Using VASP with PBEsol, we search for the pressure giving La2MnAlO6 (P4/mmm) a lattice parameter a of 3.7729 Å, within 0.0060 Å. Any run has to use one of 0, 2.5, 5 and 10 GPa.

We start at 0 GPa and obtain 3.8186 Å. So far the result is too high. Given that pressure usually shortens the lattice parameters, 5 GPa is the natural next step, and it gives 3.7885 Å. A straight line through the last two runs reaches the target at about 7.6 GPa. The nearest available setting is 10 GPa, which gives 3.7599 Å. Among the available settings, none meets 3.7729 Å within the tolerance. The two neighbours 5 GPa and 10 GPa enclose it, with 10 GPa closest at 3.7599 Å. Linear interpolation between their results gives about 7.7 GPa.